Finding the pressure that sets the lattice parameter c of SiSn (I-4m2)

For SiSn (I-4m2), the pressure is changed until the lattice parameter c is 2.94 Å, within 0.01 Å. All runs are done with r2SCAN in the unnamed code. Only the values 0, 1.5, 3 and 6 GPa can be sampled in the calculations.

We start at 0 GPa. The result is 3.04 Å. The last value was too high. It is known that pressure usually shortens the lattice parameters. This points to 1.5 GPa as the next setting. The run gave 3.01 Å. A linear estimate from the last two runs puts the target near 5.0 GPa. The closest setting is 6 GPa. It gives 2.94 Å. The result is within the tolerance, so the search stops. In total we made three runs.